## Which strain along [11-20] under uniaxial stress gives PtSn2Se6 (P-3m1) the uniaxial stress we want?

We want to know at which strain along [11-20] under uniaxial stress the uniaxial stress of PtSn2Se6 (P-3m1) comes to -1.09 GPa, allowing 0.20 GPa either way. LDA calculations in SIESTA will tell us. The settings you can choose from are -2.4, -1.2, +1.2 and +2.4 %, and nothing in between can be run.

Our first run is at +2.4 %. The result is 1.96 GPa. We move to -1.2 %, since the value so far is too high and more stretching needs more tensile stress. This run gives -1.13 GPa. We are within the tolerance now, so the search stops here after two runs. For exactly -1.09 GPa, interpolating between the runs gives a setting of about -1.15 %.